To find which of 12 crystals of space group P4/mmm has a transverse speed of sound of 2.069 km/s within 0.030 km/s, I calculated the candidates one by one using LAMMPS at the EAM level. The candidates and their known mean atomic masses are as follows.

```
candidate  mean atomic mass (u)
CoNi6Cu                      59
CuAgPt2                     140
NiPd                         83
Fe2PdPt                     103
Fe4CoNi5                     58
Fe4CoPd5                     81
FeCoNiPt                     92
Fe4CoPt5                    126
Co6NiPt                      76
CoNi6Pd                      65
FeCoPd2                      82
AlAg                         67
```

The choice was guided by earlier results for crystals of space group P4/mmm, in which a higher mean atomic mass mostly came with a lower transverse speed of sound. I began with Fe4CoPd5, which gave 2.366 km/s. This is too high, so I turned to a crystal with a higher mean atomic mass: Fe2PdPt, whose mean atomic mass is 103 u. It gave 2.049 km/s. Its value matches the target of 2.069 km/s within the tolerance, so this is the crystal I was looking for.